Which of 10 crystals of space group Amm2 that contain oxygen has a bulk modulus of 145.91 GPa, within 2.00 GPa? Candidates are calculated one by one, using MACE-MPA-0+D3(BJ) in MACE.

Previous calculations provide the formation energy for each candidate, as follows.

```
candidate   formation energy (eV/atom)
MgZn2CdO4                        −1.73
Hf3Ge3N4O6                       −1.84
MgSn3O4                          −1.71
Ba3HfTi2O9                       −3.42
Sc4ZrHfO10                       −3.73
Sr2HfTiO6                        −3.49
BaZr2PbO6                        −3.06
HfTiPb2O6                        −2.65
Mg3CdO4                          −2.36
KScSn2O6                         −2.19
```

Past results for crystals of space group Amm2 that contain oxygen suggest that a higher formation energy mostly means a lower bulk modulus, and this is used to guide the search.

The first calculation, for Ba3HfTi2O9, yields 130.39 GPa. Next comes Sc4ZrHfO10, chosen for its lower formation energy of −3.73 eV/atom because the last result was too low, and it yields 162.25 GPa. From the last two results, a linear estimate puts the target at a formation energy of roughly −3.57 eV/atom. Among those left, Sr2HfTiO6 is nearest with −3.49 eV/atom. It yielded 146.52 GPa. This crystal meets the requirement, and no further candidates need checking.